A target bulk modulus among crystals that contain palladium

Among 11 crystals that contain palladium, the aim is one with a bulk modulus of 162 GPa, give or take 3 GPa. The bulk modulus is calculated with MACE-MPA-0 in MACE for one candidate after another. Previous calculations supply the formation energy for all of the candidates, collected here.

```
candidate      structure  formation energy (eV/atom)
Ni5Pd3B4              Cm                     -0.1869
CoPdPt2Si2Ge2       I4mm                     -0.3602
AlPd           CsCl type                     -0.8768
NiPdSiGe            P2_1                     -0.4183
AlPd2Si2           P-3m1                     -0.4238
Pd5PtGe3            Amm2                     -0.5279
Pd4SiGe3              Pm                     -0.4763
NaPd2O3             R-3m                     -0.8925
CoNi2Pd             Cmmm                      0.0712
FePdPt2           P4/mmm                     -0.1818
Cu3Pd3Sn2          P-6m2                     -0.2771
```

Previous results offer a hint for crystals that contain palladium: where the formation energy is higher, the bulk modulus is mostly higher too.

To begin, FePdPt2 is calculated. Its bulk modulus is 219 GPa.

Too high, then. Next is Pd5PtGe3, whose formation energy of -0.5279 eV/atom is lower, and it yields 160 GPa.

This crystal fits, and the search ends here.